This search looks for the strain along [001] under uniaxial stress at which TiN (rock salt) has a uniaxial stress of 4.55 GPa, within 1.00 GPa. Each run uses PW91 in VASP. Runs are available only at -2, -1, +1 and +2 %.

The search starts at −1 %. The result is −5.42 GPa. The last result was too low. The next setting was chosen on the side indicated by a known effect. That effect is that more stretching needs more tensile stress. With +2 %, the value is 9.45 GPa. A linear estimate from the last two runs puts the target near +1.0 %. The closest setting is +1 %, which gives 4.96 GPa. The target of 4.55 GPa is reached within the tolerance. The search ends here after three runs.